# Matching a target band gap within a set of crystals that contain tellurium

Which of 14 crystals that contain tellurium has a band gap of 2.69 eV (tolerance 0.10 eV)? Candidates are evaluated sequentially with r2SCAN+rVV10 in the unnamed plane-wave code.

The following table lists the known mean atomic mass of each candidate.

| candidate | mean atomic mass (u) |
|---|---|
| RhTe2 (P-3m1) | 119.4 |
| ZnTe (zinc blende) | 96.5 |
| SrTe (CsCl type) | 107.6 |
| TeO2 (P4_12_12) | 53.2 |
| CdTe (zinc blende) | 120.0 |
| Li2Te (antifluorite) | 47.2 |
| AgSbTe2 (R-3m) | 121.2 |
| BaTe (CsCl type) | 132.5 |
| MoTe2 (P-6m2) | 117.0 |
| K2Te (antifluorite) | 68.6 |
| LaTe (rock salt) | 133.3 |
| Bi2Te3 (tetradymite) | 160.2 |
| MoTe2 (P6_3/mmc) | 117.0 |
| Na2Te (antifluorite) | 57.9 |

Earlier results for crystals that contain tellurium show that a higher mean atomic mass mostly accompanies a smaller band gap. This trend guides the choice of candidates.

1. The first calculation, for Bi2Te3, yields 0.68 eV.
2. The result is too low. Next is a crystal with a lower mean atomic mass: ZnTe, with 96.5 u. It gives 1.84 eV.
3. A linear estimate in mean atomic mass gives about 49.8 u. The best match left is Li2Te (47.2 u), with 2.86 eV.
4. The last two points, taken as linear, give a mean atomic mass of about 55.4 u for the target. The nearest remaining candidate, TeO2 with 53.2 u, gives 3.43 eV.
5. The value for TeO2 does not follow the expected dependence on mean atomic mass. The search proceeds with the remaining candidates. Since the result is too high, the next candidate has a higher mean atomic mass. K2Te, with 68.6 u, gives 2.54 eV.
6. From a linear fit to the last two results, the target corresponds to a mean atomic mass near 66.0 u. Na2Te, at 57.9 u, is calculated next: 2.64 eV.

This is the crystal that was sought, and the search ends.